# Searching among crystals that contain iron for a crystal with a chosen mean nearest-neighbour distance

Calculations at the PBEsol level in VASP are used here to find, one by one, which of 10 crystals that contain iron has a mean nearest-neighbour distance of 2.448 Å, within 0.010 Å.

Below, each candidate is listed with its known mean atomic mass.

| candidate | structure | mean atomic mass (u) |
|---|---|---|
| FeCoNi2 | Heusler | 58.04 |
| FeCo3 | Pmmm | 58.16 |
| Nb3VFe4Sb4 | P-43m | 86.67 |
| FeNi2Sb | Heusler | 73.75 |
| Fe2RuPb | Heusler | 104.99 |
| Fe3RuC4 | R3 | 39.58 |
| Fe3Co2Ni7 | P-4m2 | 58.02 |
| La3Fe4Ir4B6 | Fmm2 | 86.70 |
| Fe6NiAg | P-6m2 | 62.70 |
| Fe2CoNi2Pt3 | Cmmm | 109.16 |

Earlier results for crystals that contain iron show that those with a higher mean atomic mass mostly have a larger mean nearest-neighbour distance. This guides the choice among the candidates.

Starting with Fe2RuPb, the calculation gives 2.658 Å. Since the result is too high, Nb3VFe4Sb4 is chosen next for its lower mean atomic mass of 86.67 u, and it gives 2.525 Å. From the last two results, a straight line points to a mean atomic mass of about 76.06 u. Closest to that is FeNi2Sb, with 73.75 u, which gives 2.564 Å. Contrary to the rule of thumb, the value for FeNi2Sb lies further off, so mean atomic mass does not settle everything. The search goes on from here. Since the result is above the target, FeCo3 is chosen next for its lower mean atomic mass of 58.16 u. Its result is 2.441 Å. The search is complete after four runs, since this crystal meets the target.